The task is to determine at which biaxial strain in the (001) plane the band gap of AlGaCu2S4 (I-4) comes to 1.266 eV within 0.007 eV. Each run is a PBE+D3 calculation in VASP. The calculations were done on structures relaxed beforehand with a separate method, PBE. Runs are available only at -3, -2, -1 and 0 %, and no intermediate settings may be used.

A first calculation at 0 % yields 1.120 eV.

The first run sat at the very edge of the available settings, and its value came out too low. That leaves only one direction in which to move, so the next run uses -1 %. The result is 1.167 eV.

The straight line through the two latest runs meets the target at about -3.1 %. Taking the nearest available setting, -3 %, we find 1.270 eV.

The result lies within the tolerance, and the search for 1.266 eV is complete after three runs.